## Identifying, among crystals with the rutile structure, a crystal of given maximum zone-centre phonon frequency without LO shift

The aim is to identify, among 14 crystals with the rutile structure, a crystal whose maximum zone-centre phonon frequency without LO shift is 736.88 cm⁻¹ within 20.00 cm⁻¹. Candidates are calculated sequentially with PET-MAD-S 1.6, using UPET.

The candidates and their volume per atom, known from earlier calculations, are as follows.

\begin{tabular}{lr}
\hline
candidate & volume per atom (Å³) \\
\hline
Rb2O & 30.0 \\
IrSe2 & 20.5 \\
Li2O & 9.3 \\
HfO2 & 12.5 \\
RuO2 & 10.4 \\
IrO2 & 10.6 \\
ZrO2 & 12.9 \\
TiO2 & 10.4 \\
PbO2 & 14.2 \\
SnO2 & 12.1 \\
K2O & 25.5 \\
WO2 & 11.0 \\
Mg2B & 17.9 \\
Hg2B & 18.8 \\
\hline
\end{tabular}

Earlier results for crystals with the rutile structure show that those with a larger volume per atom mostly have a lower maximum zone-centre phonon frequency without LO shift. This guides the choice of candidates.

IrSe2 is calculated first. Its maximum zone-centre phonon frequency without LO shift is 310.03 cm⁻¹. With the value too low, the next choice is Li2O, whose volume per atom of 9.3 Å³ is smaller. The calculation gives 734.60 cm⁻¹. This lies within the tolerance, which identifies this crystal as the one sought.